## Finding a target electron affinity within films that contain iodine

Which of 16 films that contain iodine has an electron affinity of 3.21 eV, within 0.20 eV? Candidates are calculated one by one with PBE in VASP. Earlier calculations give the band gap of each candidate:

```
candidate        crystal structure                     film  band gap (eV)
Cs2PtI2Br4(110)                  –    8 Å, I at the surface           1.02
KI(110)                  CsCl type                   12.3 Å           3.04
BiSeI(010)                    Pnma                    6.3 Å           1.45
Mg2AsI(11-20)                  R3m                    4.4 Å           1.89
Ca4TeCI2(010)                 C2/m                    4.2 Å           1.03
Sr2H3I(11-20)                P-3m1                   10.6 Å           2.36
CsTlICl(110)                  P4mm                    3.5 Å           2.89
LiGaAsI(11-20)                 R3m                   10.4 Å           1.04
Cs2KI3(001)                      –  11 Å, Cs at the surface           3.82
KIO4(001)                   I4_1/a                    6.5 Å           2.61
CsTl2I3(110)                     –  10 Å, Tl at the surface           1.78
Cu3I2Br(100)                  Imm2                    6.3 Å           1.11
Na3ICl2(10-10)               P-3m1                   11.0 Å           3.13
Hg2As3I(001)                  C2/c                    4.2 Å           1.25
Li2HIO(001)                   Pnma                    9.9 Å           3.73
Cs2PdI2F4(100)                C2/m                   13.3 Å           0.76
```

The choice rests on earlier results for films that contain iodine. There, the electron affinity is mostly smaller where the band gap is larger. To begin, Li2HIO(001) was calculated. It gives 2.02 eV. The last result is below the target, so the search moves to a smaller band gap. CsTlICl(110), with 2.89 eV, gives 2.05 eV. To bring the value up, the next candidate has a smaller band gap: Mg2AsI(11-20) (1.89 eV). It returns 3.34 eV. That matches 3.21 eV within the tolerance, so this is the crystal.